To find a bulk modulus of 69.5 GPa within 5.0 GPa among 12 crystals of space group Pm, we calculated the candidates one at a time with PET-OMat-S in UPET.

Here is the volume per atom for each candidate, taken from earlier calculations.

```
candidate      volume per atom (Å³)
MgCdCu2O4                    12.817
BeGeAsP                      19.023
Hf3Ti2CrN6                   10.583
Co2PdPtGe4                   15.058
Ga3In3SbP5                   25.023
Pt2SiGe                      16.072
Ti3TaSi3Ge                   15.333
Cd3Ni3S4                     20.325
TaNiIr2Si4                   14.230
CoNi3Si2Ge2                  12.782
Al3In3SbAs2P3                25.711
PtRuSiGe                     15.137
```

In earlier results for crystals of space group Pm, the ones with a larger volume per atom have mostly had a lower bulk modulus. We use this to pick the next candidate.

We start with MgCdCu2O4, which gives 102.8 GPa. Since that is too high, we pick Ti3TaSi3Ge, whose volume per atom is larger at 15.333 Å³. Its result is 153.9 GPa. With Ti3TaSi3Ge, the result moved away from the target instead of toward it. The volume per atom isn't all that counts, so we go on with the search. Since that is too high, we pick Cd3Ni3S4, whose volume per atom is larger at 20.325 Å³. Its result is 51.5 GPa. A linear estimate from the last two results points to a volume per atom of about 19.447 Å³. The closest remaining candidate is BeGeAsP, at 19.023 Å³, and it gives 71.3 GPa. That fits, so the search stops with this crystal.